CoPt (P4/mmm): control of the Fermi velocity by variation of the pressure

For CoPt (P4/mmm), the pressure is sought at which a Fermi velocity of 3.902 ×10⁵ m/s is obtained, with a tolerance of 0.005 ×10⁵ m/s. All runs were carried out with PBEsol in VASP 6.6.1. The set of settings for which runs are possible is limited to 0, 1.5, 3, 4.5 and 6 GPa.

The search is started at 0 GPa, which yields 3.874 ×10⁵ m/s.

With the first run placed at the extreme setting and its value too low, all remaining candidates lay on one side. Of these, 1.5 GPa was calculated next and yielded 3.901 ×10⁵ m/s. This is within the tolerance of the target, 3.902 ×10⁵ m/s, and the search was ended after two runs.